**Searching crystals that contain aluminium for a wanted minimum direct gap**

Our question: which of 11 crystals that contain aluminium has a minimum direct gap of 3.28 eV, within 0.08 eV? We calculate the minimum direct gap for one candidate at a time, with PBEsol in GPAW. A note on structures. These were relaxed with PBE before the calculations here. The mean atomic mass needs no new calculation. Here are the known values for all candidates.

```
candidate,mean atomic mass (u)
LaYAl2O6 (I-42m),37.78
YAl2N3 (Cm),30.82
AlN (P6_3/mmc),20.49
SrZrAl2O6 (P4/mmm),32.88
AlBi3O6 (R3),74.99
GaAl3N4 (Cm),25.84
Al2GaInS6 (Cm),43.09
ScAlIn2O6 (R3),39.76
Al2InP3 (P3m1),43.62
AlGa2InSe6 (Cm),75.51
ScAlBi2O6 (P-6m2),58.59
```

For crystals that contain aluminium, past results show a trend. When the mean atomic mass is higher, the minimum direct gap is mostly smaller. We let this guide the search.

1. The first candidate is SrZrAl2O6. Its minimum direct gap comes out at 2.25 eV.
2. Since the value is too low, a crystal with a lower mean atomic mass is chosen next. This is AlN, with 20.49 u, and it gives 3.25 eV.

We have found the crystal we were looking for. The search is over.